This search looks for the biaxial strain in the (001) plane that gives C (diamond) a minimum direct gap of 7.390 eV, to within 0.050 eV. Each run is a PBEsol0 calculation in VASP. The crystal structures had been relaxed with PBEsol before these calculations. Runs can be made at 0, +1.2, +2.4 and +3.6 % only.

The search starts at 0 %. This gives 7.716 eV. A result that is too high at an extreme setting leaves settings on one side only. The search therefore continued with +1.2 %. This run gave 7.372 eV. This is within the tolerance, and the search ended. Between the runs, an interpolation puts exactly 7.390 eV at about +1.14 %.